### ZrSnS4 (P2/m): adjusting number of layers to reach a given band gap

At what number of layers does ZrSnS4 (P2/m) have a band gap of 1.26 eV, to within 0.01 eV? I find out with calculations in the unnamed plane-wave code, using B3LYP. The structures used here had been relaxed beforehand with r2SCAN+rVV10, not with the method of the calculations themselves. Only the settings 1, 2, 3 and 5 layers are open to calculation.

I start at 2 layers and obtain 1.44 eV. Too high. To find the direction I need a second point, and at 5 layers I obtain 1.26 eV. This result lies close enough to 1.26 eV, and the search ends after two runs.